You vary the biaxial strain in the (0001) plane for BN (P6_3/mmc) until its volume per atom comes to 8.940 Å³ within 0.020 Å³. The calculations run in CP2K with LDA. You can run the calculation only at -0.75, 0, +0.75 and +1.5 %.

Run one uses 0 % and returns 8.784 Å³. The current value is too low. From physics we know that stretching a crystal usually gives it more volume, so +0.75 % is the sensible next choice. It yields 8.927 Å³. With this result the search is complete.